# Which of the crystals that contain palladium has the wanted net spin moment per atom?

Our aim was to find a candidate among 15 crystals that contain palladium with a net spin moment per atom within 0.040 μB of 1.185 μB. The calculations were done one crystal at a time in SIESTA 5.4.2 with PBE.

Earlier calculations give us the density of states near the Fermi level of each candidate, listed in the following table.

```
candidate          DOS within 0.2 eV of the Fermi level (states/eV per atom)
Co5Pd3 (P-6m2)                                                           1.1
Fe2CoPd (P2/m)                                                           1.0
NiPd (CsCl type)                                                         1.5
MnNi6Pd (P4/mmm)                                                         1.3
FePd (R-3m)                                                              0.9
Co2Ag3PdSn2 (Pm)                                                         0.8
Ni5Pd (C2/m)                                                             1.7
Fe2Ni4PdPt (Pmmm)                                                        0.7
Co3Ni2Pd2 (I4mm)                                                         1.3
CoPd2Rh (C2/m)                                                           1.3
Fe2Co3Pd3 (P-4m2)                                                        0.8
Ni2Pd (P-3m1)                                                            1.7
Ni3Pd (Pmmn)                                                             2.0
CoNi3PdPt3 (Pmm2)                                                        1.3
FeCoNiPd (Pmmm)                                                          0.8
```

To pick candidates, we used a trend from earlier results for crystals that contain palladium. There, a higher density of states near the Fermi level mostly comes with a smaller net spin moment per atom.

The first candidate is FePd, and its net spin moment per atom comes out as 1.636 μB.

This is too high, so next we tried a crystal with a higher density of states near the Fermi level: MnNi6Pd, whose density of states near the Fermi level is 1.3 states/eV per atom. It gives 0.959 μB.

A linear estimate based on the last two results gives a density of states near the Fermi level of about 1.2 states/eV per atom. Of the remaining crystals, Co5Pd3 is closest at 1.1 states/eV per atom, and its result is 1.199 μB.

This crystal fits the target of 1.185 μB, and the search ends after three runs.